Candidates: 10 crystals that contain yttrium. Target extinction coefficient at 193 nm: 1.61, within 0.03. Method: r2SCAN in VASP 6.6.1, one candidate at a time. Known values of the band gap, from earlier calculations, are as follows:

```
candidate	band gap (eV)
LaYO3 (cubic perovskite)	2.518
LuYN2 (P-3m1)	0.403
YCuS2 (P-4m2)	1.613
YAlO3 (cubic perovskite)	3.419
Y3AlN (Pm-3m)	0.000
LuY2AlN (P4/mmm)	0.000
Lu5YAl2N2 (I4/mmm)	0.000
YScC3N6 (Cm)	2.368
LaYAl2O6 (P-3m1)	4.152
Lu2YAlN (P4/mmm)	0.000
```

Earlier results for crystals that contain yttrium show a trend. Those with a larger band gap mostly have a lower extinction coefficient at 193 nm. This guides the choice. The first candidate is YAlO3. Its extinction coefficient at 193 nm comes out at 1.27. The value lies below the target. A candidate with a smaller band gap is needed. YScC3N6, at 2.368 eV, gives 1.01. The result for YScC3N6 moved away from the target. This goes against the rule of thumb. The band gap alone does not decide the outcome. We are below the target, so we look for a smaller band gap. The choice falls on Y3AlN, with 0.000 eV, which gives 1.63. This crystal fits the requirement. No further candidates are needed.